Which of 9 crystals that contain gallium has a heat capacity at 300 K of 24.31 J/(K·mol of atoms), within 0.20 J/(K·mol of atoms)? The heat capacity at 300 K is calculated for one candidate at a time with PBEsol in VASP. Known beforehand is the mean atomic mass of every candidate:

| candidate | mean atomic mass (u) |
|---|---|
| Ga2InP3 (I-4m2) | 58 |
| GaInAsP (R3m) | 73 |
| AlGaAu (half-Heusler) | 98 |
| ScGaN2 (P3m1) | 36 |
| Ga2InSb3 (Imm2) | 103 |
| GaInN2 (Cm) | 53 |
| GaInCdTe4 (I-4) | 115 |
| AlGaSbP (P3m1) | 62 |
| AlGa2P2N (I-4m2) | 40 |

Earlier results on crystals that contain gallium give a trend. Where the mean atomic mass is higher, the heat capacity at 300 K is mostly higher. The choice of candidate follows it. First comes ScGaN2, with a heat capacity at 300 K of 18.49 J/(K·mol of atoms). That is too low. The next candidate has a higher mean atomic mass. It is GaInCdTe4, at 115 u, and it gives 24.37 J/(K·mol of atoms). This crystal matches the target. The search ends after two runs.